Task: find which of 11 crystals that contain yttrium has a band gap of 0.6 eV, within 0.1 eV. The band gap is calculated for one candidate at a time with PBEsol in VASP 6.6.1. The table lists the formation energy for each candidate, taken from earlier calculations.

```
candidate            formation energy (eV/atom)
YAg3Si2 (P6/mmm)                         −0.154
Y2ScGaO6 (R3)                            −3.148
YGa2BN4 (Pm)                             −0.661
YGaIn4N6 (Cm)                            −0.366
YIn5N6 (P2/m)                            −0.206
La3YS4 (Pm-3m)                           −2.185
YSc4In2N7 (R3m)                          −1.384
YAl2Ga2InSb6 (Cm)                        −0.116
YAl2Cu3O6 (C2/m)                         −2.179
CeY2H9 (P-3m1)                           −0.610
La2Y2Sc3AlO12 (P-4)                      −3.500
```

Earlier results for crystals that contain yttrium indicate that those with a higher formation energy mostly have a smaller band gap, and the search uses this. La2Y2Sc3AlO12 comes first and gives 3.2 eV. Too high. A candidate with a higher formation energy is next, YSc4In2N7 (−1.384 eV/atom), which gives 0.7 eV. This crystal is the match, found after two runs.